## Searching single layers for a target ionisation energy

We are looking among 10 single layers for one with an ionisation energy of 7.3 eV, give or take 0.1 eV. Candidates are calculated one by one with PBEsol in GPAW.

The band gap for each candidate is already known from earlier calculations:

```json
[
  {"candidate": "MgCl2", "band gap (eV)": 6.0},
  {"candidate": "Na2ReI6", "band gap (eV)": 0.9},
  {"candidate": "AlGa3Te4", "band gap (eV)": 1.1},
  {"candidate": "HgPSeS2", "band gap (eV)": 1.7},
  {"candidate": "PbBi2Te4", "band gap (eV)": 1.0},
  {"candidate": "GaCl3", "band gap (eV)": 3.9},
  {"candidate": "CaZnBr4", "band gap (eV)": 3.4},
  {"candidate": "As2BrClO2", "band gap (eV)": 2.8},
  {"candidate": "CrSBr", "band gap (eV)": 0.4},
  {"candidate": "SiGe10P12C", "band gap (eV)": 1.2}
]
```

Among single layers, those with a larger band gap mostly have a higher ionisation energy as well, judging by earlier results. That shapes which candidate we try.

1. We start with PbBi2Te4. Its ionisation energy is 5.4 eV.
2. Too low. Next is CaZnBr4, whose band gap is larger at 3.4 eV, and it gives 7.3 eV.

So this is the one, and the search ends here.